The aim was to find the biaxial strain in the (001) plane at which the density of TlCuTe2 (I-42d) reached 6.961 g/cm³, within 0.004 g/cm³. This was determined by calculations with HSE06 in the unnamed plane-wave code. The available settings were limited to -1.5, -1, -0.5 and 0 %, and no runs were made at other values.

At −1.5 %, the starting point, the result was 6.990 g/cm³.

The result up to this point was too high. Because stretching a crystal usually lowers its density, the setting was changed to −0.5 %. This gave 6.929 g/cm³.

A linear estimate from the last two runs gave about −1.02 %, and the calculation was therefore made at −1 %, the nearest setting, yielding 6.959 g/cm³.

With this value inside the tolerance, the search was complete after three runs.